# Biaxial strain in the (0001) plane and the band gap of AlGaIn2O6 (R3)

At which biaxial strain in the (0001) plane does the band gap of AlGaIn2O6 (R3) reach 4.034 eV, within 0.020 eV? HSE06@PBE calculations in GPAW 26.7.0 are used to find out. Crystal structures were taken from earlier PBEsol relaxations. Runs are available only at -4.5, -3, -1.5 and 0 %.

The search starts at 0 %, where the value is 3.756 eV. With the first run at an end of the range and its result too low, the remaining candidates lie on one side. -1.5 % is run next and gives 3.927 eV. The last two results, joined by a straight line, point to about -2.4 %. We run the nearest available setting, -3 %, and obtain 4.040 eV. This is within the tolerance, and the search ends.